The question here is at which biaxial strain in the (0001) plane the strain normal to the plane of C (R-3m) reaches −0.833 %, to within 0.070 %. We answer it with LDA calculations in VASP. The set of possible runs is fixed: -2.4, -1.2, +1.2 and +2.4 %.

Starting at −1.2 %, the result is −0.533 %.

Too high, then, and with one run there is no telling which direction helps. A run at +1.2 % follows and yields 0.142 %.

The linear estimate based on the last two results is about −2.3 %, so the next run is at −2.4 %, the nearest available setting. It gives −0.804 %.

That is close enough to the target of −0.833 %, and the search stops after three runs.